The aim is to find which of 12 films with (11-20) faces has a surface energy of 0.430 J/m², within 0.060 J/m². The surface energy is calculated for one candidate at a time with SevenNet-l3i5 in SevenNet. Earlier calculations provide the mean nearest-neighbour distance of all candidates. They are collected in the table below.

\begin{tabular}{lrrr}
\hline
candidate & crystal structure & film & mean nearest-neighbour distance (Å) \\
\hline
W2MoN3(11-20) & P-6m2 & 5.7 Å & 2.073 \\
Sn2TeSe(11-20) & R-3m & 8.6 Å & 2.856 \\
LiNbO2(11-20) & P6\_3/mmc & 5.8 Å & 2.005 \\
MgZnO2(11-20) & P3m1 & 6.5 Å & 1.930 \\
Al4AsP3(11-20) & R3m & 3.9 Å & 2.338 \\
SrZnAlSi2(11-20) & P3m1 & 8.3 Å & 2.609 \\
Ga5BiSb4(11-20) & R3m & 8.9 Å & 2.666 \\
Al2GaInN4(11-20) & P3m1 & 6.5 Å & 1.886 \\
TaWN2(11-20) & P3m1 & 7.6 Å & 1.983 \\
Al2Ga3AsP4(11-20) & R3m & 7.9 Å & 2.357 \\
TiTaC2(11-20) & R-3m & 7.7 Å & 2.141 \\
LiTaO3(11-20) & R3c & 7.8 Å & 1.917 \\
\hline
\end{tabular}

The candidates are films with (11-20) faces. For such films with (11-20) faces, earlier results link a larger mean nearest-neighbour distance with a lower surface energy in most cases. The choice relies on this link.

1. For the first candidate, TiTaC2(11-20), the surface energy comes out as 3.030 J/m².
2. Since the value is above the target, a crystal with a larger mean nearest-neighbour distance is chosen next. This is Sn2TeSe(11-20) (2.856 Å), which gives 0.183 J/m².
3. Since the value is below the target, a crystal with a smaller mean nearest-neighbour distance is chosen next. This is Ga5BiSb4(11-20) (2.666 Å), which gives 0.356 J/m².
4. Fitting a straight line to the last two points gives a target mean nearest-neighbour distance near 2.585 Å. SrZnAlSi2(11-20), with 2.609 Å, is the nearest candidate left and gives 0.838 J/m².

The search ends without a match. Judging from the results so far and the rule guiding the search, the wanted crystal should have a mean nearest-neighbour distance between 2.609 Å and 2.666 Å, but none of the remaining candidates falls in that range. The closest result was that of Ga5BiSb4(11-20), at 0.356 J/m².